At which pressure does Hg4Sn2TeS5 (P3m1) have a lattice parameter a of 4.0408 Å? A deviation of up to 0.0020 Å is accepted. The search uses MACE-MPA-0 calculations run in MACE. The set of accessible settings is limited to 0, 0.5, 1 and 2 GPa.

The search starts at 0 GPa. The result is 4.0817 Å. Status: the value is too high. Known relation: pressure usually shortens the lattice parameters. Next setting: 0.5 GPa. Result: 4.0710 Å.

Drawing a straight line through the last two runs puts the target at about 1.91 GPa. The run is made at 2 GPa, as close as possible. It gives 4.0416 Å. This value is within the tolerance around the target of 4.0408 Å. The search is complete after three runs.